## Crystals of two elements with a prescribed cohesive energy

Which of 14 crystals of two elements reaches a cohesive energy of 4.506 eV/atom, within 0.100 eV/atom? Each candidate is calculated in turn with RPA@HF in VASP 6.6.1. All structures used here had previously been relaxed with r2SCAN+rVV10.

Each candidate's mean atomic mass, known beforehand, is given below.

```
candidate         mean atomic mass (u)
BN (P-6m2)                       12.41
MoSe2 (R3m)                      84.63
BeC2 (rutile)                    11.01
BN (P6_3/mmc)                    12.41
CO2 (P4_2/mnm)                   14.67
CO2 (Pbcn)                       14.67
PbS (Cmcm)                      119.63
BP (P6_3/mmc)                    20.89
PbS (P4/nmm)                    119.63
SrO (P4/nmm)                     51.81
BN (zinc blende)                 12.41
MgC2 (rutile)                    16.11
CO2 (rutile)                     14.67
BN (wurtzite)                    12.41
```

In crystals of two elements, as earlier results show, the cohesive energy mostly falls as the mean atomic mass rises, being lower where the mean atomic mass is higher, and the choice follows this.

1. For BeC2, the first candidate, the cohesive energy comes out as 5.174 eV/atom.
2. Since the result is too high, SrO is taken next, with its higher mean atomic mass of 51.81 u. It gives 4.552 eV/atom.

This crystal matches the target, and the search ends here.